This section searches 13 crystals that contain aluminium for a bulk modulus of 51.84 GPa, with a tolerance of 5.00 GPa. The bulk modulus is calculated for each candidate in turn, with PBEsol in VASP 6.6.1.

The table below lists the formation energy of every candidate, taken from earlier calculations.

| candidate | formation energy (eV/atom) |
|---|---|
| Sc3AlC (Pm-3m) | -0.620 |
| AlGaIn2S6 (P-6m2) | -0.637 |
| Sc2AlInN4 (R-3m) | -1.263 |
| TiAlAu2 (Heusler) | -0.485 |
| Al3Cu5 (Cmmm) | -0.211 |
| Al3InP4 (I-42m) | -0.480 |
| Ca2AlSbO6 (Fm-3m) | -2.601 |
| Sc3AlPb (Pm-3m) | 0.067 |
| Al3CuP2S2 (P-4m2) | -0.691 |
| LiAlO2 (R-3m) | -2.835 |
| NaLiAl2O4 (C2/m) | -2.706 |
| Ta2AlRhO8 (Imm2) | -2.508 |
| Y2ScAlO6 (R-3) | -3.508 |

Among crystals that contain aluminium, a higher formation energy has mostly gone with a lower bulk modulus in earlier results, and the search uses this as a guide. For the first candidate, NaLiAl2O4, the result is 143.85 GPa. Since the value is too high, the search turns to a higher formation energy, choosing AlGaIn2S6 (-0.637 eV/atom). It gives 82.81 GPa. Too high, so Sc3AlPb is tried next, with a higher formation energy of 0.067 eV/atom. Its result is 49.94 GPa. This is the crystal the search was looking for, found after three runs.